## A target ionisation energy among films that contain tellurium

The goal is to find, among 9 films that contain tellurium, a crystal with an ionisation energy of 4.33 eV. A deviation of 0.08 eV is accepted. The ionisation energy of each candidate is computed separately with PBE+D3(BJ) in CP2K. Before these calculations, all structures had been relaxed with PBEsol. The candidates and their band gaps, known from earlier calculations, are shown in the table below.

\begin{tabular}{lrrr}
\hline
candidate & crystal structure & film & band gap (eV) \\
\hline
LiAgTe(110) & half-Heusler & 6.9 Å & 0.837 \\
AlInTe3(0001) & R-3 & 6.5 Å & 0.398 \\
Sr2Li2TeC(100) & Pmn2\_1 & 8.2 Å & 0.302 \\
InTe(010) & C2/m & 8.9 Å & 0.545 \\
Hg5Te4Se(010) & Cm & 9.1 Å & 0.748 \\
Hg2TeSe(11-20) & P3m1 & 4.5 Å & 1.821 \\
ZnCdHgTe3(11-20) & P3m1 & 4.5 Å & 2.119 \\
KAgTe(100) & P4/nmm & 11.8 Å & 0.683 \\
ZnCd3HgTe5(010) & Cm & 6.8 Å & 1.423 \\
\hline
\end{tabular}

Among films that contain tellurium, a larger band gap mostly goes with a higher ionisation energy. The search uses this rule to choose the next candidate.

First, Hg2TeSe(11-20) is calculated. The result is 5.20 eV. The target is lower than this result. A candidate with a smaller band gap is therefore chosen. ZnCd3HgTe5(010), at 1.423 eV, gives 5.08 eV. This is too high. A crystal with a smaller band gap is next: LiAgTe(110), with 0.837 eV. It gives 4.37 eV. This crystal meets the requirement. The search ends after three runs.